## Finding the strain along [0001] under uniaxial stress that gives BaTiO3 (R3m) a desired minimum direct gap

For BaTiO3 (R3m), the strain along [0001] under uniaxial stress is sought at which its minimum direct gap comes to 4.847 eV, within 0.020 eV, by means of G0W0@PBEsol calculations performed with VASP 6.6.1. The crystal structures used in these calculations had previously been relaxed with PBE. Calculations are available only at -2, -1, 0, +1 and +2 %, so the answer can be given only in terms of these settings.

Starting at 0 %, the first run returns 4.695 eV. The value lies below the target, but one run alone cannot show which way to go, and a second run at +1 % therefore follows. It gives 4.809 eV. Since the step moved towards the target but did not reach it, the next run goes further in the same direction, to +2 %, and returns 4.910 eV. At this point the search stops without success. The results for +1 % and +2 % enclose the target of 4.847 eV, yet these neighbouring settings both miss the tolerance. Of the two, +1 % comes closest with 4.809 eV, and a linear estimate between them puts the target at approximately +1.4 %.